### Finding a wanted ionisation energy among films that contain silicon

The task is to identify, from 12 films that contain silicon, a crystal whose ionisation energy equals 10.05 eV within 0.20 eV. I proceed candidate by candidate, calculating the ionisation energy with PBE0@PBE in GPAW. The geometries come from an earlier relaxation with PBE. For each candidate I already have the band gap from previous calculations, which the following table lists.

```
candidate,crystal structure,film,band gap (eV)
SiGe(110),zinc blende,"15.9 Å, H-capped",2.17
SiC3(11-20),R3m,5.7 Å,1.91
ZrSiO4(110),I4_1/amd,9.4 Å,7.04
SiGeN2O(100),P2_1,19.3 Å,5.17
Si5S2O8(0001),–,"9 Å, S at the surface",4.90
MgSiN2(11-20),P3m1,9.3 Å,3.73
SiCO4(010),Cc,11.7 Å,6.02
SnSiO4(110),C222_1,15.8 Å,5.04
HfSiO4(010),Cmmm,13.1 Å,4.26
Si3N4(0001),P6_3/m,4.4 Å,3.35
Si2P2O(010),Cmc2_1,6.4 Å,2.55
SiC(110),zinc blende,"9.3 Å, H-capped",3.61
```

To choose among the candidates, I rely on a trend seen in earlier results for films that contain silicon: where the band gap is larger, the ionisation energy is mostly higher as well. I began with Si2P2O(010), for which the ionisation energy comes out as 6.17 eV. The result is below the target. Moving to a larger band gap, I took SiCO4(010), at 6.02 eV, which gives 10.15 eV. This crystal is the one sought, and two runs were enough to find it.